Using MACE with MACE-MPA-0, we searched for the biaxial strain in the (100) plane that brought the mean nearest-neighbour distance of Sr2TiRuO6 (I4/m) to 2.0879 Å, within a tolerance of 0.0020 Å. Only the settings -3.6, -2.4, -1.2 and 0 % were available for the calculations.

A first calculation was performed at -1.2 % and yielded 2.1018 Å. The value obtained so far was too high. Since stretching a crystal usually moves its atoms apart, the search moved to -2.4 %, which gave 2.0890 Å. With this value within the tolerance, the search ended.